The pressure at which Ba2HfTiO6 (P4/mmm) attains a chosen band gap

Using VASP 6.6.1 with PBEsol, we looked for the pressure at which Ba2HfTiO6 (P4/mmm) attains a band gap of 2.429 eV, accepting results within 0.007 eV. Runs are available at 0, 3, 6 and 12 GPa and at no other settings.

Our first calculation was done at 0 GPa. It yields 2.350 eV. Because the first run was already at a limit of the range and came out too low, the remaining choices all fall on one side. 6 GPa was next in line and produced 2.428 eV. This is within the tolerance of the target value, so the search ends here after two runs.